At which biaxial strain in the (001) plane does the in-plane stress of TaWMo (Fmm2) reach -6.4 GPa, within 1.0 GPa? I ran EAM calculations in LAMMPS to find out. For this check, the available settings are -3, -1.5, +1.5 and +3 %, so the answer has to come from one of those.

At +3 % the result is 10.9 GPa.

More stretching needs more tensile stress. Given that the value is too high, +1.5 % is the sensible next setting, and it gives 6.0 GPa.

The last two runs, joined by a straight line, hit the target at roughly -2.3 %. -3 % is the nearest setting I can use, and it gives -15.2 GPa.

A linear estimate gives about -1.1 %. The closest available setting is -1.5 %, with -7.0 GPa.

This one is inside the tolerance, and the search ends with four runs.

Here are all the runs described above, in the order they were made.

```
strain (%)  in-plane stress (GPa)
3                            10.9
1.5                           6.0
-3                          -15.2
-1.5                         -7.0
```